The question is this. At which biaxial strain in the (010) plane does the mean nearest-neighbour distance of V2WMoS8 (Pmm2) reach 2.348 Å, within 0.002 Å? We answer it with calculations using PBE+D3(BJ) in GPAW. The choice is restricted. Runs are possible at -3, -1.5, 0, +1.5 and +3 %, and not at values in between.

The first run, at 0 %, gives 2.358 Å.

Here the result is too high. Since stretching a crystal usually moves its atoms apart, we can tell where to look rather than guess. The next run uses −1.5 %, and it yields 2.347 Å.

This meets the target of 2.348 Å within the tolerance. The search took two runs.